The question addressed here is what strain along [100] under uniaxial stress gives HgCdTe2 (P-4m2) a density of 6.996 g/cm³, allowing a deviation of 0.005 g/cm³. It is answered by calculations with Stillinger-Weber in LAMMPS 22 Jul 2025. Runs can be carried out at -2, -1, 0, +1 and +2 % and at no other settings.

The search begins at +2 %, where the result is 6.920 g/cm³. So far the value is too low. It is known that stretching a crystal usually lowers its density. The search therefore continues with +1 %, and the result is 6.945 g/cm³. A straight line through the last two runs reaches the target at about -1.0 %. The nearest available setting, -1 %, gives 6.997 g/cm³. The result is within the tolerance, so no further runs are needed. The search required three runs in total.